We seek the biaxial strain in the (001) plane at which Li3PO4 (Pnma) has a minimum direct gap of 7.901 eV. A deviation of 0.010 eV is accepted. The minimum direct gap is calculated with HSE06@PBE, using GPAW 26.7.0. The structures used here come from an earlier relaxation with PBEsol. Calculations are available only at the following settings: -3, -2, -1 and 0 %.

A first calculation at 0 % yields 7.761 eV. The value from the first run is too low. That run used the outermost setting, so nothing lies further in that direction. We therefore turn to −1 %, and obtain 7.832 eV. Drawing a straight line through the last two points, we expect the target near −2.0 %. The run at −2 %, the nearest setting, gives 7.898 eV. That value falls within the tolerance, and the search stops here.

For reference, the runs are listed below in the order in which they were made.

| strain (%) | minimum direct gap (eV) |
|---|---|
| 0 | 7.761 |
| −1 | 7.832 |
| −2 | 7.898 |